We look for a crystal among 8 crystals that contain hafnium whose mean nearest-neighbour distance is 1.8581 Å, within 0.0300 Å. The mean nearest-neighbour distance is calculated with MACE-MPA-0, using MACE, for one candidate after the other. The following table shows the known mean atomic mass of each candidate.

| candidate | mean atomic mass (u) |
|---|---|
| Hf2Sn2SeS7 (P1) | 75 |
| Zr2Hf2GeO10 (R-3m) | 51 |
| HfFeCoNi (Pmm2) | 88 |
| ZrHfO4 (P2_1) | 56 |
| HfTiO4 (P-3m1) | 48 |
| Hf2VRuO8 (Cmm2) | 53 |
| Hf2Ti3NbC6 (C2/m) | 55 |
| HfSi2GeO8 (P-1) | 36 |

Among crystals that contain hafnium, earlier results suggest that the mean nearest-neighbour distance is mostly larger when the mean atomic mass is higher. The search makes use of this trend.

1. We begin with HfSi2GeO8. Its mean nearest-neighbour distance comes out as 1.8196 Å.
2. The value falls short of the target, so we go to a higher mean atomic mass. For HfTiO4 (mean atomic mass 48 u), the result is 1.8740 Å.

This result meets the tolerance, so this crystal is the one we wanted.